The question is which of 15 crystals that contain oxygen has a band gap of 3.9 eV, within 0.2 eV. I calculate the band gap for one candidate at a time with PBE+D4 in the unnamed code.

Known beforehand is the mean atomic mass of each candidate, as listed here:

| candidate | structure | mean atomic mass (u) |
|---|---|---|
| GeO2 | rutile | 34.88 |
| BaZrO3 | cubic perovskite | 55.31 |
| BeSO4 | I-4 | 17.51 |
| CdO | rock salt | 64.20 |
| LiGaO2 | R-3m | 27.17 |
| SnO | rock salt | 67.35 |
| ZrO2 | Pca2_1 | 41.07 |
| ZnSnO3 | R3c | 46.42 |
| SrSnO3 | I4/mcm | 50.87 |
| MgO2H2 | P-3m1 | 11.66 |
| BaSnO3 | cubic perovskite | 60.81 |
| Li2O | antifluorite | 9.96 |
| GdO | zinc blende | 86.62 |
| Ga2O3 | corundum | 37.49 |
| SrO2 | I4/mmm | 39.87 |

I guide the choice by a trend seen in earlier results for crystals that contain oxygen: those with a higher mean atomic mass mostly have a smaller band gap.

Run 1: BaZrO3, with a band gap of 3.2 eV.

Since the result falls short of the target, I choose ZnSnO3, with a lower mean atomic mass of 46.42 u. It yields 1.2 eV.

The result for ZnSnO3 went against the expected direction, so the mean atomic mass is not all that matters. I carry on with the search. Since the result falls short of the target, I choose BeSO4, with a lower mean atomic mass of 17.51 u. It yields 7.0 eV.

I estimate with a straight line through the last two results that the target lies at a mean atomic mass of about 32.96 u. The nearest remaining candidate, GeO2 (34.88 u), gives 1.4 eV.

The linear estimate points to a mean atomic mass of about 27.13 u. I take LiGaO2, whose mean atomic mass of 27.17 u is nearest among the remaining ones, and get 4.0 eV.

This is the crystal sought. The search is complete.